Problem: at which thickness of a film with (110) faces does the density of states near the Fermi level of AlCo (CsCl type) reach 0.550 states/eV per atom, within 0.040 states/eV per atom? We answer this with LDA calculations in SIESTA 5.4.2. Calculations are available only at the following settings: 3.9, 5.9, 7.9 and 9.9 Å.

A first calculation at 7.9 Å returns 0.677 states/eV per atom.

One run cannot show whether to increase or decrease the setting, and the value is too high. At 5.9 Å we obtain 0.856 states/eV per atom.

The last step took us away from the target. At 9.9 Å, on the other side, the result is 0.567 states/eV per atom.

With this result inside the tolerance, the search ends after three runs.